Here the search runs over 13 crystals of space group R-3, seeking a minimum optical phonon frequency of 114.7 cm⁻¹ within 7.0 cm⁻¹. We compute one candidate at a time, with PBEsol in VASP.

From earlier calculations, the candidates have these values of bulk modulus:

```
candidate  bulk modulus (GPa)
HfZnO3                  171.4
Zr3CN                   197.5
MgTiSe3                  64.4
TeSO6                   136.6
La2HfPbO6                97.7
MgSiO3                  202.2
AlGaO3                  230.4
Li2NbBiO6               127.6
CaSnB2O6                124.1
AgPO3                   144.9
LiTaO3                   90.0
CaTiO3                  147.6
ZnGeO3                  185.6
```

We choose with a rule drawn from earlier results for crystals of space group R-3: a higher bulk modulus mostly means a higher minimum optical phonon frequency.

1. We start with AlGaO3, whose minimum optical phonon frequency comes out as 177.4 cm⁻¹.
2. To bring the value down, we pick ZnGeO3, whose bulk modulus of 185.6 GPa is lower. This yields 127.7 cm⁻¹.
3. The linear estimate from the last two results places the target near a bulk modulus of 173.9 GPa. The closest remaining candidate is HfZnO3, at 171.4 GPa, which yields 108.4 cm⁻¹.

So this crystal is the answer, matching 114.7 cm⁻¹ closely enough.